This part of the report searches 12 crystals that contain aluminium for one with a density of 3.86 g/cm³, within 0.30 g/cm³, and the density of each candidate is calculated in turn with PBEsol in the unnamed plane-wave code. Since the mean atomic mass is already available for every candidate, it is given in the following table.

| candidate | mean atomic mass (u) |
|---|---|
| Zr3Al3Ag2Pd (P-62m) | 75.20 |
| AlSb (Pmmn) | 74.37 |
| Nb6AlIr (Pm-3) | 97.08 |
| AlInS3 (R32) | 47.60 |
| YScAl2O6 (I-42m) | 28.38 |
| HfAlWC (R3m) | 100.33 |
| AlRu5 (P-62m) | 88.72 |
| Sc6Al2O (Fm-3m) | 37.74 |
| AlGa3As2P2 (P-1) | 55.99 |
| AlGa2SbP2 (Imm2) | 58.36 |
| Nb2AlC (P6_3/mmc) | 56.20 |
| AlGa4Co5 (P4/mmm) | 60.05 |

Earlier results for crystals that contain aluminium show that those with a higher mean atomic mass mostly also have a higher density, and this trend was used to guide the choice of candidates.

Starting with Nb2AlC, the density comes out as 6.52 g/cm³. Because the last result is too high, Sc6Al2O was taken next, as its mean atomic mass of 37.74 u is lower, and the calculation gives 3.37 g/cm³. From a linear estimate based on the last two results, the target lies at a mean atomic mass of about 40.61 u. I therefore chose AlInS3, the nearest remaining candidate with 47.60 u, which gives 4.06 g/cm³. Since this result lies within the tolerance, this crystal is the one being looked for, and the search was complete after three runs.